MgSiN2 (I-42d): biaxial strain in the (001) plane required for a given volume per atom

We look for the biaxial strain in the (001) plane at which MgSiN2 (I-42d) has a volume per atom of 10.47 Å³, within 0.01 Å³. The runs use r2SCAN in VASP. The calculations are restricted to the settings -3.6, -2.4, -1.2 and 0 %.

The search begins at -3.6 %, where the value is 10.30 Å³. With the value too low, the next setting is chosen on the side indicated by physics: stretching a crystal usually gives it more volume. This gives -1.2 %, with the result 10.47 Å³. This meets the target 10.47 Å³ within the tolerance. The search ends, having taken two runs.